Identifying, among crystals that contain tin, a crystal with a specified band gap

Among 9 crystals that contain tin, a crystal is sought with a band gap of 2.084 eV, within a tolerance of 0.090 eV. The band gap of each candidate is calculated in turn with r2SCAN, using VASP. Earlier calculations provide the mean nearest-neighbour distance for every candidate, as given in the following table.

\begin{tabular}{lr}
\hline
candidate & mean nearest-neighbour distance (Å) \\
\hline
TiFe2Sn (Heusler) & 2.596 \\
Ge2Sn4Te3Se3 (P2/m) & 3.011 \\
Mg2SnO4 (spinel) & 2.002 \\
Zn2Sn2TeSe3 (P4/mmm) & 2.867 \\
Fe2SnPb3 (Fmm2) & 2.870 \\
GeSn3O8 (Cmmm) & 1.969 \\
ZnCuSn2O6 (R3) & 2.024 \\
SnPb2Se3 (I4/mmm) & 3.034 \\
CaSnO3 (P4mm) & 2.107 \\
\hline
\end{tabular}

Previous results for crystals that contain tin indicate that the band gap is mostly smaller where the mean nearest-neighbour distance is larger. This relation informs the selection.

The first candidate is SnPb2Se3, for which the band gap comes out as 0.178 eV.

To raise the result, the search moves to a smaller mean nearest-neighbour distance, selecting CaSnO3 (2.107 Å). The value obtained is 2.323 eV.

This result is too high, so a crystal with a larger mean nearest-neighbour distance is taken next: TiFe2Sn, with a mean nearest-neighbour distance of 2.596 Å. It gives 0.357 eV.

The search concluded without a result after three runs. Taken together with the guiding criterion, the computed values indicate a mean nearest-neighbour distance between 2.107 Å and 2.596 Å for the sought crystal, but no untried candidate lies within that range. Of the crystals studied, CaSnO3 came nearest, with 2.323 eV.